At which biaxial strain in the (010) plane does the volume per atom of In5As3P2 (Imm2) reach 27.649 Å³, within 0.040 Å³? Answered by r2SCAN calculations in VASP. Choice of setting is restricted to -0.75, 0, +0.75 and +1.5 %.

Start at 0 %, giving 27.356 Å³. Because stretching a crystal usually gives it more volume and the current value is too low, +1.5 % is tried next. It gives 27.915 Å³.

A straight line through the last two results points to about +0.79 %. +0.75 % is the nearest setting and gives 27.632 Å³. The target of 27.649 Å³ is met within tolerance, so the search stops here.